The effective electron mass of crystals that contain beryllium and the search for a prescribed value

An effective electron mass of 0.261 mₑ, within 0.020 mₑ, is to be found among 11 crystals that contain beryllium. Calculations with r2SCAN in VASP are carried out for one candidate at a time.

Values of the minimum direct gap are available from earlier calculations for all candidates and are summarised in the following table.

| candidate | minimum direct gap (eV) |
|---|---|
| CaBe6CdS8 (P-42m) | 3.41 |
| Be4TeSe3 (P-43m) | 2.49 |
| BeSe (wurtzite) | 4.59 |
| BeSe (zinc blende) | 5.02 |
| Y2BeP2S (P-6m2) | 1.74 |
| Zn2BeHg3S6 (Cm) | 0.91 |
| Be3Cd3SeS5 (P3m1) | 2.13 |
| CaBe3O4 (I-42m) | 5.70 |
| BeCd5SeS5 (Cm) | 1.69 |
| RbNaBeF4 (P6_3) | 7.11 |
| BeIn2P2S (P-6m2) | 0.79 |

In earlier results for crystals that contain beryllium, the effective electron mass mostly rises with the minimum direct gap, a larger minimum direct gap going with a larger effective electron mass. This trend guides the selection.

The first candidate is BeCd5SeS5, for which an effective electron mass of 0.176 mₑ is obtained.

A crystal with a larger minimum direct gap is needed because the last value is too low. The choice falls on Be4TeSe3 (minimum direct gap 2.49 eV), which gives 0.321 mₑ.

If the last two results are joined by a straight line, the target corresponds to a minimum direct gap of about 2.16 eV. Among the remaining crystals, Be3Cd3SeS5, at 2.13 eV, lies nearest. It yields 0.271 mₑ.

The target of 0.261 mₑ is met within the tolerance, and the search among the crystals ends here.